Biaxial strain in the (001) plane as a control on the band gap of WMoO6 (Cmcm)

We want the band gap of WMoO6 (Cmcm) at 0.325 eV, within 0.006 eV. Calculations with PBEsol in VASP 6.6.1 tell us which biaxial strain in the (001) plane achieves this. We treat the settings as a discrete list: -4.5, -3, -1.5 and 0 %. A run at any value outside this list is not possible.

A first calculation at −3 % gives 0.360 eV. The value lies above the target. A single run gives no direction, so we add a second run at −4.5 %, which gives 0.410 eV.

We fit a straight line to the last two runs and read off about −2.0 %. The run at −1.5 %, nearest to that, gives 0.322 eV. We are now within the tolerance, so no further run is needed. The search takes three runs in total.